### Screening point defects in crystals that contain lanthanum for a target defect formation energy

Target: a defect formation energy of 1.258 eV within 0.300 eV, among 12 point defects in crystals that contain lanthanum. Each candidate is calculated in turn with PBE in VASP 6.6.1. Below are the maximum shifts of a host atom of all candidates, as calculated earlier.

```
candidate   crystal structure                                             defect  max. shift of a host atom (Å)
LaGa2BiO6                  R3  Bi-on-Ga antisite (site 1 of 2), cell of 30 atoms                            1.0
La2TiZnO6                 R-3                Zn-on-La antisite, cell of 30 atoms                            0.3
Ba2LaCu3O7               Pmmm          O vacancy (site 2 of 4), cell of 25 atoms                            0.2
La2CuAgSb4              P-4m2         Sb vacancy (site 2 of 3), cell of 31 atoms                            0.1
LaScTa2O8                  Cm                  Cu interstitial, cell of 25 atoms                            0.3
LaYNb2O8                   C2                  Cu interstitial, cell of 25 atoms                            0.2
LaCrO3                   R-3c                       Cr vacancy, cell of 29 atoms                            0.2
La5YO9                   P3m1         La vacancy (site 5 of 5), cell of 44 atoms                            0.7
LaYTa2O8                   P2          O vacancy (site 2 of 4), cell of 23 atoms                            0.3
LaGdH6                   R-3m                La-on-Gd antisite, cell of 32 atoms                            0.1
La4Sb3                  I-43d                       La vacancy, cell of 27 atoms                            0.3
La2FeRuSi2              P-4m2                Fe-on-La antisite, cell of 24 atoms                            0.1
```

The search is guided by earlier results for point defects in crystals that contain lanthanum: where the maximum shift of a host atom is larger, the defect formation energy is mostly higher as well.

1. Candidate 1 is the La vacancy in La5YO9, with a defect formation energy of 11.879 eV.
2. The value is above the target, so the next candidate has a smaller maximum shift of a host atom. This is the Sb vacancy in La2CuAgSb4 (0.1 Å), which gives 1.207 eV.

Close enough to 1.258 eV, so this is the crystal sought.